At which share of Au replaced by W does Au (bcc) attain a volume per atom of 16.380 Å³ within 0.100 Å³? I address this question with r2SCAN in GPAW 26.7.0. Calculations were feasible at 0, 25, 50, 75 and 100 % and at no other setting.

My first run, at 50 %, gives 16.716 Å³. The value so far exceeds the target. To find the right direction, I make a second run at 0 % and find 17.900 Å³. The last two runs, joined by a straight line, put the target at roughly 64 %. At 75 %, the nearest available setting, I find 16.421 Å³. The result agrees with 16.380 Å³ within the tolerance, which concluded the search. In total I made three runs.